We search 13 crystals that contain carbon for one with an elastic constant C33 of 576 GPa, within 10 GPa. Each candidate is calculated in turn with PBEsol in VASP. The table below lists the formation energy of each candidate, taken from earlier calculations.

```
candidate	structure	formation energy (eV/atom)
TiMo2CN2	P-6m2	-0.93
Hf3C2N	I4/mmm	-1.40
TaNbC2	P-4m2	-0.02
Al2CO	R-3m	-1.32
TiCrC2	R-3m	-0.44
YNi2B2C	I4/mmm	-0.56
ZrSiCN	P4/mmm	-0.46
Si2SnC3	I-4m2	0.16
Zr2Hf2CN3	P-3m1	-1.66
Hf3CN2	P6_322	-1.58
Si3C	P3m1	0.27
KIn2TlC2	P-6m2	0.85
Hf2TiC3	I4/mmm	-0.94
```

The choice is guided by a trend seen in earlier results for crystals that contain carbon: a higher formation energy mostly means a lower elastic constant C33.

First we calculate Hf3CN2 and obtain 595 GPa. This is too high, so we go to a crystal with a higher formation energy: Hf3C2N, whose formation energy is -1.40 eV/atom. It gives 592 GPa. From the last two results, a linear estimate suggests a formation energy of about -0.44 eV/atom. We take TiCrC2, the nearest remaining crystal at -0.44 eV/atom, and get 574 GPa. The search ends here, since this crystal is the one sought.